Which of these 9 zinc-doped crystals has a maximum gap near the Fermi level of 1.46 eV, within 0.20 eV? I calculated the maximum gap near the Fermi level one candidate at a time with PBEsol in the unnamed code. Earlier calculations give the distance to the site's neighbours of every candidate, listed below.

```
candidate  crystal structure                                                                defect  mean distance to neighbours (Å)
CdTe                wurtzite                                            Zn-doped, cell of 36 atoms                           2.6553
YScAlInO6                 R3                                            Zn-doped, cell of 40 atoms                           2.0562
LiF                rock salt                                            Zn-doped, cell of 54 atoms                           2.2126
YSc2InN4               I-4m2  Zn-doped, −0.75% biaxial strain in the (001) plane, cell of 40 atoms                           2.3364
Al2Ga4P5N                 C2                                            Zn-doped, cell of 36 atoms                           2.0434
AlAg2BS4                 I-4                                            Zn-doped, cell of 40 atoms                           2.2805
YAl3B4O12                R32                                            Zn-doped, cell of 40 atoms                           2.0306
ScGaCu2O4              P-3m1                                            Zn-doped, cell of 32 atoms                           2.1138
CuBSe2                 I-42d                                            Zn-doped, cell of 40 atoms                           2.4228
```

Past results on zinc-doped crystals point one way. A larger distance to the site's neighbours usually comes with a smaller maximum gap near the Fermi level, and that helps decide what to try.

I started with Zn-doped LiF, which gives a maximum gap near the Fermi level of 5.41 eV.

The result is above the target, so the next candidate should have a larger distance to the site's neighbours. Zn-doped CdTe has 2.6553 Å and comes out at 0.71 eV.

Too low. Going to a smaller distance to the site's neighbours, I picked Zn-doped CuBSe2 (2.4228 Å), which gives 1.31 eV.

This result fits, so this crystal is the answer and the search ends.